## Finding the pressure that gives GePb3 (P-4m2) a target mean nearest-neighbour distance

This work finds, by PET-OMAD-S calculations with UPET 0.3.1, the pressure for which the mean nearest-neighbour distance of GePb3 (P-4m2) equals 2.76 Å to within 0.01 Å. The accessible settings are limited to 0, 1, 2 and 3 GPa.

A first calculation at 0 GPa returns 2.83 Å.
Physical reasoning sets the next step: pressure usually brings the atoms closer together. As the value is too high, the search continues at 1 GPa and obtains 2.80 Å.
Next comes 2 GPa, the setting closest to the linear estimate of about 2.3 GPa. It gives 2.78 Å.
From a straight line through the two latest results, the target lies near 3.0 GPa. We use 3 GPa, the closest setting, and obtain 2.76 Å.
The result agrees with the target of 2.76 Å within the tolerance, and the search is complete.